Here we search for a formation energy of -1.410 eV/atom, within 0.060 eV/atom, among 11 crystals of four elements. Candidates are calculated one at a time with OFR2 in VASP. We start from the mean nearest-neighbour distance of each candidate, which earlier calculations provide. The values are collected below.

| candidate | mean nearest-neighbour distance (Å) |
|---|---|
| ZrHf2TiN2 (Amm2) | 2.1568 |
| AlGaAg2O4 (P-3m1) | 1.9907 |
| NaMg4As2P (P4/mmm) | 2.7206 |
| KMg4As2P (P4/mmm) | 2.7395 |
| TaWSi2Ge2 (Amm2) | 2.6692 |
| AlGaAu2S4 (I-4) | 2.3248 |
| CdAu2GeTe4 (I-42m) | 2.6816 |
| MgCd2HgSe4 (I-42m) | 2.5883 |
| Be2SiGeAs4 (I-4) | 2.2853 |
| InCd2AgSe4 (I-42m) | 2.6103 |
| HfTi2VN4 (Pmm2) | 2.1156 |

We pick candidates with one trend in mind. In earlier results for crystals of four elements, a larger mean nearest-neighbour distance mostly came with a higher formation energy.

For HfTi2VN4, our first candidate, the calculation gives -1.707 eV/atom. The value is too low, so we choose Be2SiGeAs4, which has a larger mean nearest-neighbour distance of 2.2853 Å. The calculation gives -0.233 eV/atom. Drawing a straight line through the last two points, we expect the target at a mean nearest-neighbour distance of about 2.1498 Å. We pick ZrHf2TiN2, whose mean nearest-neighbour distance of 2.1568 Å is nearest, and get -1.407 eV/atom. We are within the tolerance now, so the search stops here with this crystal after three runs.